Among 11 crystals with the Heusler structure, one is sought whose transverse speed of sound equals 2.21 km/s to within 0.05 km/s. Candidates are calculated one by one with LDA in SIESTA 5.4.2. Values of the volume per atom from earlier calculations are given below for all candidates.

| candidate | volume per atom (Å³) |
|---|---|
| LiSc2Co | 15.23 |
| MgNi2Sn | 13.74 |
| LiIn2Rh | 16.27 |
| LiAlAu2 | 14.49 |
| AlRu2Mo | 13.70 |
| Al2CoCu | 11.69 |
| LiGa2Ni | 11.97 |
| CsNa2Bi | 31.72 |
| NaLi2Pb | 19.93 |
| HfAlCu2 | 13.95 |
| LiGa2Co | 11.78 |

Previous results for crystals with the Heusler structure relate the two properties. Those with a larger volume per atom mostly have a lower transverse speed of sound, and this directs the choice.

For the first candidate, NaLi2Pb, the calculated transverse speed of sound is 1.93 km/s.

This is too low, so a crystal with a smaller volume per atom is next: LiIn2Rh, with 16.27 Å³. It gives 2.24 km/s.

The target was 2.21 km/s. This crystal meets it within the tolerance, so the search stops here.